Search over biaxial strain in the (001) plane for a target in-plane stress of Si2Ge3Sn (Cc)

This search looks for the biaxial strain in the (001) plane that gives Si2Ge3Sn (Cc) an in-plane stress of 1.059 GPa ± 0.200 GPa. The runs are made with PBE in VASP. Results can be obtained at -1.5, -0.75, +0.75 and +1.5 % only.

The search starts at -0.75 %. The result is -1.205 GPa. So far the value is too low. It is known that more stretching needs more tensile stress. This points to +1.5 % as the next setting. The result is 2.170 GPa. Joined by a straight line, the last two runs reach the target at about +0.76 %. So the next run is at +0.75 %, the nearest setting available. It gives 1.126 GPa. This is within the tolerance. The search ends.